# Crystals with the rock-salt structure: selection of a candidate by minimum direct gap

The question addressed is which of 11 crystals with the rock-salt structure reaches a minimum direct gap of 5.246 eV, within 0.200 eV. The minimum direct gap is obtained candidate by candidate from revPBE calculations in Elk 10.4.9. The calculations were performed on structures that had been relaxed with PBEsol beforehand.

The following table gives the known mean atomic mass for every candidate.

```
candidate	mean atomic mass (u)
NaCl	29
PbTe	167
SrS	60
LiBr	43
SrTe	108
CaTe	84
AlN	20
BaTe	132
RbCl	60
AgI	117
YN	51
```

Earlier results for crystals with the rock-salt structure show that those with a higher mean atomic mass mostly have a smaller minimum direct gap. This guides the choice of candidates. The first candidate is NaCl, with a calculated minimum direct gap of 5.471 eV. Since the result is too high, the search moves to a higher mean atomic mass. The candidate LiBr, whose mean atomic mass is 43 u, gives 5.340 eV. This crystal therefore meets the target of 5.246 eV, and the search concludes after two runs.